We sought the share of Hf replaced by Zr at which the band gap of HfO2 (P2_1/c) reached 5.48 eV to within 0.02 eV, using HSE06 calculations in VASP 6.6.1. Structural relaxation had been done separately, with r2SCAN. Only the settings 0, 25, 50, 75 and 100 % were accessible to the calculations.

We started at 50 %, which gave 5.40 eV. Too low, with no direction known from one run: the next run was at 0 % and gave 5.62 eV.

From a straight line through the last two points, the target lay at about 32 %. The run at 25 %, the nearest setting, gave 5.47 eV. This was within the tolerance, and the search ended after three runs.